The question is which of the 13 crystals that contain lanthanum reaches a maximum zone-centre phonon frequency without LO shift of 285.80 cm⁻¹ within 20.00 cm⁻¹. Each candidate gets its own calculation with vdW-DF-cx in SIESTA. The table below gives the volume per atom of each candidate, taken from earlier calculations.

| candidate | structure | volume per atom (Å³) |
|---|---|---|
| LaAu3 | Fm-3m | 21.687 |
| LaIn3 | Cu3Au type | 26.500 |
| LaSc3 | Fm-3m | 26.329 |
| LaMg | CsCl type | 30.049 |
| Li3La | Fm-3m | 26.052 |
| LaBiS2O | P4/nmm | 22.707 |
| LaAuO3 | cubic perovskite | 14.147 |
| LaAs | rock salt | 29.017 |
| LaMg3 | Fm-3m | 26.062 |
| LaYO3 | P3m1 | 14.818 |
| KLaSn2O6 | P4/mmm | 13.850 |
| LaHg | CsCl type | 28.234 |
| LaFeSi | P4/nmm | 19.288 |

Earlier results for crystals that contain lanthanum show that a larger volume per atom mostly goes with a lower maximum zone-centre phonon frequency without LO shift. This guides the choice among the candidates.

The first candidate is LaSc3. Its maximum zone-centre phonon frequency without LO shift comes out at 192.82 cm⁻¹.

This is below the target. A candidate with a smaller volume per atom is needed, and LaBiS2O (22.707 Å³) is chosen. It gives 496.83 cm⁻¹.

The linear estimate from the last two results is a volume per atom of about 25.221 Å³. Among the remaining candidates, Li3La is nearest, with 26.052 Å³. The result is 295.06 cm⁻¹.

This crystal meets the target of 285.80 cm⁻¹. The search stops here.